At what biaxial strain in the (10-10) plane does Cs6Br4O (R-3c) reach a mean nearest-neighbour distance of 3.117 Å, to within 0.001 Å? Calculations with PBEsol in VASP can settle this. The choice is limited to -2.25, -1.5, -0.75 and 0 %, so any answer has to be one of those.

Starting at 0 %, the run gives 3.126 Å.

The value so far is too high. Since stretching a crystal usually moves its atoms apart, the next setting to try is -0.75 %, and that gives 3.118 Å. The result is within the tolerance around the target, which ends the search after two runs.